There are 11 crystals that contain sulfur to choose from. We look for one with a volume per atom of 20.943 Å³, within 0.500 Å³, calculating one candidate at a time with PBEsol+U in VASP. The mean atomic mass of every candidate is already known. The table lists it.

| candidate | structure | mean atomic mass (u) |
|---|---|---|
| Cd3SnSe2S2 | P3m1 | 84.75 |
| Li2ZnSiSe2S2 | C2 | 41.18 |
| Zn5PbS6 | P3m1 | 60.54 |
| Mg3Zn3SeS5 | P3m1 | 42.36 |
| MnS | R-3m | 43.50 |
| MgPbS2 | P3m1 | 73.91 |
| AlCuS2 | I-42d | 38.66 |
| TiZnSb2S6 | R3 | 54.91 |
| PbS | P6_3/mmc | 119.63 |
| Eu2TeS | P4/mmm | 115.90 |
| Pb2SeS | P3m1 | 131.36 |

Earlier work on crystals that contain sulfur shows a common tendency. Those with the higher mean atomic mass mostly also have the larger volume per atom. The next candidate is chosen with this in mind. A first calculation for AlCuS2 gives a volume per atom of 18.125 Å³. Since the value is too low, the next candidate should have a higher mean atomic mass. For TiZnSb2S6 (54.91 u), the result is 20.790 Å³. The tolerance is satisfied. The search ends with this crystal.